Target: a band gap of 1.1 eV for GaInN2 (Cm), within 0.1 eV. Setting varied: share of Ga replaced by Al. Each run is calculated with PBE in ABINIT. Runs are available only at the following settings: 0, 33.3, 66.7 and 100 %.

Starting at 66.7 %, the run returns 0.9 eV. With one result too low and no direction known, the next run goes to 100 %. It gives 1.2 eV. The target of 1.1 eV is met within the tolerance after two runs.